Which of 10 crystals of space group P-4m2 has an elastic constant C13 of 85 GPa, within 5 GPa, is determined by calculating the elastic constant C13 for one candidate at a time with PET-OMat-S in UPET 0.3.1.

The table below lists the volume per atom of each candidate, taken from earlier calculations.

| candidate | volume per atom (Å³) |
|---|---|
| KCuMoN2 | 16.615 |
| InBN2 | 10.202 |
| Co4Ni3W | 11.356 |
| InBP2 | 18.046 |
| Nb2Co3Ru3 | 13.557 |
| Zn2TeSe | 26.549 |
| CdCuO2 | 12.397 |
| Lu2FeRuSi2 | 17.711 |
| Ga2FeMoGe2 | 16.085 |
| InBAs2 | 20.888 |

Among crystals of space group P-4m2, a larger volume per atom has mostly gone with a lower elastic constant C13 in earlier results. The choice of candidate is guided by this. Calculation of the first candidate, InBN2, yields 140 GPa. A larger volume per atom is sought because the last value is too high. The candidate Ga2FeMoGe2 (16.085 Å³) is taken and gives 88 GPa. The target of 85 GPa is met, so this is the crystal that was looked for.